The pressure at which GaN (zinc blende) reaches a target band gap

At which pressure does GaN (zinc blende) have a band gap of 3.02 eV, within 0.07 eV? We answer this question with PBEsol calculations in the unnamed plane-wave code. We can only run the calculations at -2, -1, 0, 1.8, 4.2, 9, 18, 30, 45 and 60 GPa.

The first run, at -2 GPa, gives 1.64 eV.

I start at one end of the range, and the result falls short. This leaves settings on one side only. With 9 GPa, the value becomes 1.98 eV.

From a linear estimate based on the last two runs, we expect the target near 42.6 GPa. We run at 45 GPa, the closest available setting, and obtain 2.76 eV.

A linear estimate from the last two points puts the target at about 57.0 GPa. The closest setting available is 60 GPa, and it yields 2.99 eV.

Since the value is within the tolerance, the search ends.